**Screening crystals of space group Cmcm by density**

This page tracks a search among 11 crystals of space group Cmcm. The goal is a density of 3.95 g/cm³, give or take 0.10 g/cm³. Candidates are calculated one by one with PBE in VASP. The table below gives the known mean atomic mass of each candidate.

```
candidate	mean atomic mass (u)
SrSi	57.85
BaTe	132.47
Ba	137.33
SrHf2O5	65.57
HgTe	164.09
BN	12.41
Sc5SbSe2	63.06
Nb2WSe5	95.56
CsAg	120.39
Al6Ru	37.57
In2SiS5	52.25
```

The choice is guided by earlier results for crystals of space group Cmcm. They show that a higher mean atomic mass mostly comes with a higher density.

First up is BaTe, with a density of 5.24 g/cm³. The result is above the target. The next candidate should have a lower mean atomic mass. We take Nb2WSe5, whose mean atomic mass is 95.56 u, and get 6.12 g/cm³. The rule of thumb fails for Nb2WSe5. Its result moved away from the target, so the mean atomic mass is not the whole story. Since the value is too high, we look for a lower mean atomic mass. Al6Ru has 37.57 u. It gives 3.93 g/cm³. This crystal matches the target within the tolerance. The search is done.